Search over biaxial strain in the (100) plane for the density of Ba2LaNbO6 (C2/m)

Question: at which biaxial strain in the (100) plane does the density of Ba2LaNbO6 (C2/m) reach 6.36 g/cm³, within 0.01 g/cm³? The answer is obtained from PBEsol calculations in VASP. Calculations are available only at -3, -2, -1 and 0 %.

Starting at -2 %, the value obtained is 6.44 g/cm³. It is known that stretching a crystal usually lowers its density. As the value so far is too high, the search continued with 0 %. The result was 6.28 g/cm³. A straight line through the last two results puts the target near -1.0 %. At -1 %, the nearest setting available, the value is 6.36 g/cm³. This meets the target within the tolerance. No further runs were made.